At which biaxial strain in the (001) plane does the mean nearest-neighbour distance of NiPd2PtSi4 (Pm) reach 2.3630 Å, within 0.0005 Å? LDA calculations in SIESTA answer this. The answer is limited to the computed settings, which are -1.5, -0.75, 0, +0.75 and +1.5 %.

A first calculation at 0 % yields 2.3615 Å. The value so far is too low. Since stretching a crystal usually moves its atoms apart, the next run uses +0.75 %, which gives 2.3633 Å. The result lies within the tolerance, and the search stops here. Interpolation between the runs puts the exact value of 2.3630 Å at about +0.625 %.